Al4Bi2O9 (Pbam): adjusting the biaxial strain in the (001) plane to reach a given volume per atom

We want to know the biaxial strain in the (001) plane for which the volume per atom of Al4Bi2O9 (Pbam) comes to 12.317 Å³ within 0.030 Å³. Calculations with PBEsol, carried out in VASP 6.6.1, will tell us. Only -1, 0, +1 and +2 % are available as settings for the runs, and any answer must be chosen from among them.

As a starting point we take 0 %, and the result is 11.931 Å³. Since the value is too low and stretching a crystal usually gives it more volume, there is no need to test settings on the other side. The next run, at +1 %, produces 12.111 Å³. A straight line through the last two runs reaches the target at about +2.1 %. The nearest available setting is +2 %, and it gives 12.298 Å³. The result is within the accepted tolerance, so we can stop.